## Adjustment of strain along [0001] under uniaxial stress to reach the required uniaxial stress of LiTaO3 (R3c)

At which strain along [0001] under uniaxial stress does the uniaxial stress of LiTaO3 (R3c) come to -1.8 GPa, within 0.3 GPa? PET-OMat-S calculations in UPET were used to find out. Runs were restricted to -1.6, -0.8, +0.8 and +1.6 %.

At -1.6 %, the initial run yielded -3.3 GPa.

It was known that more stretching needs more tensile stress. As the current value was too low, the search moved to +0.8 %, which gave 1.8 GPa.

A straight line through the last two runs reached the target at about -0.89 %. The nearest available setting was -0.8 %, which gave -1.6 GPa.

The target of -1.8 GPa was met at -0.8 %, with -1.6 GPa, after three runs.